In this part we want to find the share of Ni replaced by Ag at which the lattice parameter a of MgNiSb (half-Heusler) reaches 5.933 Å, within 0.020 Å. To answer this we ran calculations with LDA in GPAW 26.7.0. The runs were limited to 0, 25, 75 and 100 %, so no other settings were available to us.

The first run, at 75 %, gives 6.274 Å. This is too high, and one run cannot tell us which way to go, so we tried 25 % next. It gives 6.046 Å. Following a straight line through the two latest points, the target should be at roughly 0 %. At 0 %, the closest setting available, we get 5.934 Å. This meets the target of 5.933 Å within the tolerance, which ends the search.